### Crystals of space group Pm-3n with a prescribed density

Task: find, among 8 crystals of space group Pm-3n, a crystal whose density is 6.5 g/cm³ (tolerance 0.5 g/cm³). Method: RPBE, program: VASP 6.6.1, one candidate per run. The mean atomic mass is already known for each candidate and is listed below.

```
candidate  mean atomic mass (u)
Pt                       195.08
Al                        26.98
As                        74.92
In                       114.82
Rb                        85.47
Ta3Sb                    166.15
P                         30.97
Bi                       208.98
```

In earlier results for crystals of space group Pm-3n, the mean atomic mass and the density mostly rise together: a higher mean atomic mass, a higher density. This trend guides the search among the candidates.

First candidate: Bi, with 10.4 g/cm³.

The value is above the target. The next candidate, Ta3Sb, has a lower mean atomic mass of 166.15 u and yields 14.6 g/cm³.

Ta3Sb breaks the rule of thumb: its result is further from the target. Other factors than the mean atomic mass matter here. The search continues. To lower the result, Rb is taken next, with a lower mean atomic mass of 85.47 u. It gives 1.4 g/cm³.

Linear estimate: mean atomic mass about 116.64 u. Nearest remaining candidate: In, 114.82 u. Result: 6.4 g/cm³.

The result is within the tolerance, so this is the crystal that was looked for.